## Finding a given longitudinal speed of sound among crystals of three elements

The target is a longitudinal speed of sound of 7.0 km/s, within 0.1 km/s. The candidates are 9 crystals of three elements. They are calculated one after the other with PET-OMat-S in UPET. The table lists the mean nearest-neighbour distance of each candidate from earlier calculations.

<table>
<tr><th>candidate</th><th>mean nearest-neighbour distance (Å)</th></tr>
<tr><td>In3As2P (Imm2)</td><td>2.62</td></tr>
<tr><td>Mg2SnO4 (Imma)</td><td>2.04</td></tr>
<tr><td>InCuAu2 (I4/mmm)</td><td>2.88</td></tr>
<tr><td>ZrSi5N8 (R-3m)</td><td>1.85</td></tr>
<tr><td>Fe2Ni3Pt3 (P4mm)</td><td>2.55</td></tr>
<tr><td>AlCoAg2 (R-3m)</td><td>2.77</td></tr>
<tr><td>Al3SbAs2 (P3m1)</td><td>2.52</td></tr>
<tr><td>MoSiC2 (P3m1)</td><td>1.93</td></tr>
<tr><td>Co2AgPd (P-6m2)</td><td>2.64</td></tr>
</table>

The choice is guided by earlier results. For crystals of three elements, a larger mean nearest-neighbour distance mostly means a lower longitudinal speed of sound.

We start with MoSiC2, which gives 7.4 km/s. This is too high. The next candidate should have a larger mean nearest-neighbour distance. Mg2SnO4, at 2.04 Å, gives 6.9 km/s. Its result meets the target of 7.0 km/s. This crystal is the answer.